Question: at which pressure does the lattice parameter c of Ba3Ti2TaO9 (P4/mmm) reach 12.03 Å, within 0.01 Å? Calculations with SevenNet-0 in SevenNet 0.13.0 are used to answer it. For this search, runs are limited to 0, 3, 6 and 9 GPa.

The first run, at 0 GPa, gives 12.32 Å.

With the result too high, the search turns to the side indicated by physics: pressure usually shortens the lattice parameters. Accordingly, 3 GPa is run next and returns 12.19 Å.

By a linear estimate through the last two points, the target lies at about 6.7 GPa. The next run uses 6 GPa and yields 12.10 Å.

The last two runs define a straight line that meets the target at about 8.3 GPa. At 9 GPa, the nearest setting available, the result is 12.03 Å.

With this result inside the tolerance of the target, the search is complete.